# Finding the share of Cd replaced by Ca that gives CdO (rock salt) the wanted lattice parameter a

Here we search for the share of Cd replaced by Ca that gives CdO (rock salt) a lattice parameter a of 4.698 Å, within 0.003 Å. Each run is a calculation with PET-OMAD-S in UPET 0.3.1. For this question, the runs are limited to 0, 25, 50, 75 and 100 %. Other settings cannot be computed here.

At 50 %, the first calculation gives 4.728 Å. We are above the target, and one run is not enough to know the direction. So the next run is at 75 %, and it gives 4.746 Å. With a straight line through the two latest results, we expect the target near 8 %. The nearest setting we have is 0 %, and there we get 4.698 Å. This result is within the tolerance, and we are done after three runs.

The runs described so far are gathered in the table below, from first to last.

```
share replaced (%)  a (Å)
50                  4.728
75                  4.746
0                   4.698
```